Which of 15 silver-doped crystals has a change in volume per atom of −2.8 %, within 0.2 %? To find out, I calculated the change in volume per atom of the candidates one at a time with rVV10 in the unnamed plane-wave code.

The following table gives the distance to the site's neighbours of the candidates, taken from earlier calculations.

<table>
<tr><th>candidate</th><th>crystal structure</th><th>defect</th><th>mean distance to neighbours (Å)</th></tr>
<tr><td>GeSb2Te4</td><td>R3m</td><td>Ag-doped, cell of 28 atoms</td><td>3.07</td></tr>
<tr><td>SnSe2</td><td>CdI2 type</td><td>Ag-doped, cell of 27 atoms</td><td>2.82</td></tr>
<tr><td>MoO3</td><td>P2_1/m</td><td>Ag-doped, cell of 32 atoms</td><td>2.06</td></tr>
<tr><td>GeBi2Te4</td><td>R-3m</td><td>Ag-doped, cell of 28 atoms</td><td>3.09</td></tr>
<tr><td>As2Te3</td><td>R-3m</td><td>Ag-doped, cell of 35 atoms</td><td>2.83</td></tr>
<tr><td>Sb2Te3</td><td>R-3m</td><td>Ag-doped, cell of 35 atoms</td><td>3.06</td></tr>
<tr><td>ZrS2</td><td>CdI2 type</td><td>Ag-doped, cell of 27 atoms</td><td>2.63</td></tr>
<tr><td>CuSiO3</td><td>Pmma</td><td>Ag-doped, cell of 40 atoms</td><td>2.10</td></tr>
<tr><td>GaSe</td><td>P-6m2</td><td>Ag-doped, cell of 32 atoms</td><td>2.57</td></tr>
<tr><td>MoTe2</td><td>P6_3/mmc</td><td>Ag-doped, cell of 24 atoms</td><td>2.97</td></tr>
<tr><td>CoH2O2</td><td>C2/m</td><td>Ag-doped, cell of 30 atoms</td><td>2.46</td></tr>
<tr><td>SnBiSbTe4</td><td>C2/m</td><td>Ag-doped, cell of 42 atoms</td><td>3.09</td></tr>
<tr><td>SnS2</td><td>CdI2 type</td><td>Ag-doped, cell of 27 atoms</td><td>2.58</td></tr>
<tr><td>WS2</td><td>P6_3/mmc</td><td>Ag-doped, cell of 24 atoms</td><td>2.58</td></tr>
<tr><td>Zn2In2S5</td><td>R3m</td><td>Ag-doped, cell of 36 atoms</td><td>2.51</td></tr>
</table>

Earlier results for silver-doped crystals show that those with a larger distance to the site's neighbours mostly have a smaller change in volume per atom. I used this to guide the choice of candidates. For Ag-doped Sb2Te3, the first candidate, the result was −1.7 %. Since this exceeds the target, I turned to a crystal with a larger distance to the site's neighbours, namely Ag-doped GeBi2Te4 (3.09 Å), and obtained −2.9 %. This crystal is therefore the one sought, found after two runs.